SnS2 (CdI2 type): setting the band gap by pressure

Our goal here: a band gap of 1.001 eV for SnS2 (CdI2 type), within 0.020 eV, by choosing the right pressure. All runs are done with PBE+D3(BJ) in Quantum ESPRESSO 7.5. Runs can only be done at the following settings: 0, 1.5, 3, 4.5 and 6 GPa.

Starting at 0 GPa, we obtain 1.191 eV.

The first run used the setting at one end of the range, and its result was already too high. That leaves only the settings on one side, so the next run uses 3 GPa, which gives 0.891 eV.

The linear estimate from the last two runs is about 1.9 GPa. At 1.5 GPa, the nearest available setting, we get 1.012 eV.

This is within the tolerance of the target, so the search stops here.